### Determination of the biaxial strain in the (110) plane at which MgZnTe2 (P-4m2) attains a target minimum direct gap

It was to be determined at which biaxial strain in the (110) plane the minimum direct gap of MgZnTe2 (P-4m2) comes to 1.37 eV within 0.01 eV. Calculations were performed with Quantum ESPRESSO at the PBE+D3(BJ) level. The geometries used were obtained from a preceding relaxation with PBE. No runs can be carried out except at 0, +0.8, +1.6 and +2.4 %.

At 0 %, a value of 1.47 eV was obtained in the first run.

A value above the target was obtained in the first run, which used a setting at one end of the range. The search is therefore continued on the one remaining side, with +0.8 %. The result is 1.42 eV.

Drawing a straight line through the last two points yields about +1.60 % for the target. The next run was therefore performed at +1.6 %, giving 1.37 eV.

The tolerance is met, and the search is concluded with three runs in total.

The following table lists every run in the sequence in which it was carried out.

| strain (%) | minimum direct gap (eV) |
|---|---|
| 0 | 1.47 |
| 0.8 | 1.42 |
| 1.6 | 1.37 |